## The strain along [100] under uniaxial stress at which Ga4SbAsP2 (Amm2) reaches the wanted mean nearest-neighbour distance

In this part we want to find the strain along [100] under uniaxial stress at which the mean nearest-neighbour distance of Ga4SbAsP2 (Amm2) reaches 2.4377 Å, within 0.0007 Å. To answer this we ran calculations with SevenNet-0 in SevenNet. Only the settings -3, -1.5, 0, +1.5 and +3 % were possible for the runs.

The run at 0 % comes out at 2.4342 Å. So far the value is too low. We know that stretching a crystal usually moves its atoms apart, so the next step was +1.5 %, which gave 2.4377 Å. That is within the tolerance, so the search stops here.